The goal is an ionisation energy of 6.228 eV, with a tolerance of 0.070 eV. We go through 11 films with (11-20) faces one at a time and calculate the ionisation energy with PW91 in GPAW. Before these calculations, we relax all crystal structures with PBE.

Earlier calculations provide the following values of the band gap for the candidates.

| candidate | crystal structure | film | band gap (eV) |
|---|---|---|---|
| GaInSbAs(11-20) | P3m1 | 6.5 Å | 0.482 |
| Cd2Si2As3P(11-20) | – | 8 Å, P at the surface | 0.392 |
| Ga2S3(11-20) | R-3c | 6.2 Å | 1.176 |
| Si3Ge4C(11-20) | P3m1 | 9.5 Å | 0.261 |
| Mg2SeS(11-20) | P3m1 | 10.4 Å | 3.019 |
| Li2TaSbO6(11-20) | R-3 | 10.4 Å | 2.139 |
| GaInSb2(11-20) | R3m | 11.4 Å | 0.458 |
| In2BiSb(11-20) | R3m | 9.5 Å | 0.461 |
| Ge2SnTe2Se(11-20) | P3m1 | 4.2 Å | 0.843 |
| MgHgS2(11-20) | R3m | 8.3 Å | 1.722 |
| AlGa2Sb3(11-20) | P3m1 | 8.8 Å | 0.761 |

The search draws on earlier results for films with (11-20) faces, which show that a larger band gap mostly comes with a higher ionisation energy. We start with GaInSb2(11-20), which gives 4.584 eV. This is too low, so the next candidate has a larger band gap: Li2TaSbO6(11-20), at 2.139 eV. It gives 7.123 eV. Joining the last two results by a straight line gives a band gap of roughly 1.546 eV. We take MgHgS2(11-20) (1.722 eV), the nearest candidate left, and obtain 6.179 eV. That identifies the crystal in question, which ends the search after three runs.